In this search, the setting that changes is the biaxial strain in the (001) plane, and the goal is a mean nearest-neighbour distance of 2.353 Å for MgGa2Se2S2 (C2), within 0.001 Å. All runs use PBEsol in VASP. Only the following settings can be computed: 0, +0.75, +1.5 and +2.25 %.

We begin at 0 %, which gives 2.348 Å.

It is known that stretching a crystal usually moves its atoms apart. Because the result obtained so far is too low, the next run uses +1.5 %, and it yields 2.358 Å.

A linear estimate from the last two runs puts the target near +0.75 %. The nearest setting we can use is +0.75 %, and it yields 2.353 Å.

The target of 2.353 Å has now been reached closely enough, and the search finishes after three runs.